Using PBEsol in Quantum ESPRESSO, we searched for the biaxial strain in the (001) plane at which NbP (I4_1md) has a density of 6.716 g/cm³, within 0.010 g/cm³. Only -2, -1, 0, +1 and +2 % are available as settings for the runs.

We started at 0 %. This gives 6.618 g/cm³.

The current result is too low. Because stretching a crystal usually lowers its density, the search moved to -1 %, which gave 6.684 g/cm³.

We went further in the same direction, to -2 %. This gives 6.747 g/cm³.

No available setting reaches 6.716 g/cm³ within the tolerance. The two neighbouring settings -2 % and -1 % give results on either side of it. Of these, -2 % is closer, with 6.747 g/cm³. Linear interpolation places the target at about -1.5 %.